**Worked example: choosing from crystals that contain sulfur by minimum direct gap**

We are given 12 crystals that contain sulfur and wish to find one whose minimum direct gap lies within 0.10 eV of 2.80 eV. The minimum direct gap is computed for a single candidate at a time, with PW91 in PySCF 2.15.1. It should be borne in mind that the atomic positions and cell shapes come from a prior relaxation with PBEsol.

The known mean atomic masses of the candidates are these.

```
candidate  structure  mean atomic mass (u)
AlBiS3           R3c                  66.4
GePbSeS       Pmc2_1                  97.7
CaS        rock salt                  36.1
PbS        rock salt                 119.6
InS             Pnnm                  73.4
CdHgS2          P3m1                  94.3
In2TeS        Pmn2_1                  97.3
Cd4Te2SeS         Pm                 102.0
Pb6SeS5         C2/m                 123.5
Li3BiS3          R3c                  46.6
CdS         wurtzite                  72.2
Zn3CdS4         P3m1                  54.6
```

Previous results for crystals that contain sulfur suggest that a higher mean atomic mass generally accompanies a smaller minimum direct gap. The choice of candidate is guided by this.

The search opens with InS, which gives 1.53 eV. The result is below the target. The next candidate should have a lower mean atomic mass, and CaS, at 36.1 u, gives 3.19 eV. From a linear estimate, a mean atomic mass of about 44.9 u should hit the target. Of the remaining crystals, Li3BiS3 is closest at 46.6 u, and its result is 2.75 eV. This is the crystal we were looking for, so the search ends here.